Finding a target ionisation energy among films with (11-20) faces

This search goes through 14 films with (11-20) faces to find one with an ionisation energy of 6.44 eV within 0.20 eV. Candidates are calculated one by one using r2SCAN in the unnamed code. For each candidate, the band gap is known from previous calculations:

```
candidate           crystal structure                    film  band gap (eV)
Mg2Zn2SeS3(11-20)                P3m1                   9.9 Å           3.03
Mg2TeSe(11-20)                      –  8 Å, Te at the surface           3.31
AlInO3(11-20)                     R3c                   7.8 Å           2.37
SiGe(11-20)                  wurtzite         5.9 Å, H-capped           2.47
Cs4CdAsP(11-20)                   R3m                  12.4 Å           0.72
In4AsP3(11-20)                   P3m1                   4.2 Å           2.25
WO3(11-20)                     P6/mmm                  12.4 Å           1.04
HgGeS(11-20)                     P3m1                   8.9 Å           0.87
Si2GeSn(11-20)                    R3m         6.2 Å, H-capped           1.72
KNaY2F8(11-20)                      –  8 Å, Na at the surface           7.29
Y3AlN4(11-20)                    R-3m                   6.7 Å           1.34
In5Sb2AsP2(11-20)                 R3m                   6.5 Å           0.70
Zn4HgTe2Se3(11-20)                R3m                   6.2 Å           1.87
AlGa4As5(11-20)                   R3m                   8.0 Å           1.34
```

Within films with (11-20) faces, earlier results link the two properties. Crystals with a larger band gap mostly have a higher ionisation energy, and we pick the next candidate with this in mind.

First we calculate Si2GeSn(11-20) and get 4.86 eV. To bring the result up, we choose Mg2TeSe(11-20), whose band gap of 3.31 eV is larger. Its result is 6.34 eV. This is the crystal we were looking for, so the search stops here.